The aim was to identify, among 11 crystals of space group P-6m2, a crystal whose elastic constant C11 is 397.52 GPa to within 20.00 GPa, with each candidate calculated in turn by HSE06 in the unnamed plane-wave code.

For each candidate, the table below gives the volume per atom obtained in earlier calculations.

| candidate | volume per atom (Å³) |
|---|---|
| RuMoGe | 14.261 |
| Sr2NiCuSb2 | 25.852 |
| Sr2NiCuP2 | 20.334 |
| Sr2NiCuAs2 | 22.046 |
| TaRuGe | 15.126 |
| Ta3WN4 | 10.498 |
| LaAlGa | 24.646 |
| Ta3MoN4 | 10.474 |
| V3MoN4 | 8.683 |
| Ti3MoN4 | 9.580 |
| NbRuGe | 15.132 |

The choice among the candidates is guided by earlier results for crystals of space group P-6m2, in which a larger volume per atom mostly came with a lower elastic constant C11. Calculated first, Ta3WN4 has an elastic constant C11 of 689.95 GPa. Being too high, this led us to a candidate with a larger volume per atom, namely Sr2NiCuP2 (20.334 Å³), for which the calculation gives 146.79 GPa. On a linear estimate, the target should be met at a volume per atom near 15.794 Å³. NbRuGe, with a volume per atom of 15.132 Å³, is the nearest of the remaining crystals and gives 429.45 GPa. The search therefore concludes without finding a suitable crystal. According to the guiding rule and the values obtained so far, the volume per atom of the wanted crystal should lie between 15.132 Å³ and 20.334 Å³, but every untried candidate lies outside this window. The nearest value, 429.45 GPa, was found for NbRuGe.